# Locating the share of Al replaced by In at which Zn2Al3GaO8 (R-3m) attains a prescribed Young's modulus

The question here is at which share of Al replaced by In the Young's modulus of Zn2Al3GaO8 (R-3m) reaches 223.59 GPa, within 7.00 GPa, and calculations with MACE-MPA-0+D3(BJ) in MACE are used to answer it. Only the settings 0, 33.3, 66.7 and 100 % are open to calculation, which means that the value in question has to be located within this fixed set.

Starting at 33.3 %, one obtains 205.23 GPa. The value so far lies below the target, but one run alone does not reveal the direction in which to move, so a second is made at 66.7 %, giving 184.83 GPa. The last two runs, joined by a straight line, suggest that the target is reached at about 3 %. We therefore take 0 %, the nearest setting, and obtain 240.54 GPa. No available setting gives a result within the tolerance. The target 223.59 GPa falls between the results for the neighbouring settings 0 % and 33.3 %, yet both remain too far from it. Of these, 0 % comes closest, at 240.54 GPa. Interpolating linearly between them, the target would be reached near 16 %.

A complete record of the runs, listed in the order of their execution, is given in the table below.

```
share replaced (%)  Young's modulus (GPa)
33.3                               205.23
66.7                               184.83
0                                  240.54
```